The aim of this search is to find the biaxial strain in the (001) plane at which the volume per atom of TaTe2 (C2/m) reaches 26.114 Å³, within 0.030 Å³. The question is answered with r2SCAN+D3(BJ) calculations in VASP 6.6.1. It should be kept in mind that the runs are restricted to the settings -1.5, -1, -0.5 and 0 %.

At 0 %, the first run gives a value of 26.520 Å³. So far the value is too high. Since stretching a crystal usually gives it more volume, the next setting should lie on the side that corrects this, and -0.5 % was chosen. It gave 26.298 Å³. By a linear estimate from the two most recent runs, the target lies at about -0.91 %. The calculation at the nearest available setting, -1 %, gives 26.096 Å³. This run, at -1 %, reaches the target with 26.096 Å³, and the search concludes after three runs.